# Screening crystals of four elements for a given minimum direct gap

The aim is to find, among 11 crystals of four elements, one with a minimum direct gap of 1.65 eV to within 0.06 eV. Each candidate is calculated in turn with PBE in CP2K 2026.2. Before these calculations, all structures were relaxed with a different method, rev-vdW-DF2. The known mean atomic mass of all candidates is listed in the following table.

```
candidate	structure	mean atomic mass (u)
NbInPb2O6	Pmm2	71.81
TaSn2BiO6	Pmm2	72.33
Sr2TaBiO6	Pmm2	66.12
HgWSO6	P-42_1m	56.94
WMo3Te3Se5	P3m1	104.11
InPb2PO6	Pmm2	65.62
AgBiNCl	R3m	91.58
TaPb2BiO6	Pmm2	90.03
HfSnSeS3	P3m1	78.73
Ge4SnTe4S	R3m	95.17
ScGe2SbTe5	P3m1	105.55
```

Among crystals of four elements, a higher mean atomic mass has mostly gone with a smaller minimum direct gap in earlier results, and the search uses this as a guide.

1. Starting with Sr2TaBiO6, we obtain 2.17 eV.
2. The result exceeds the target. We move to a higher mean atomic mass and take HfSnSeS3 (78.73 u), which yields 1.44 eV.
3. A linear estimate from the last two results gives a mean atomic mass of about 75.10 u. The closest remaining candidate is TaSn2BiO6, at 72.33 u, which yields 1.64 eV.

This crystal falls within the tolerance and is therefore the match. The search took three runs.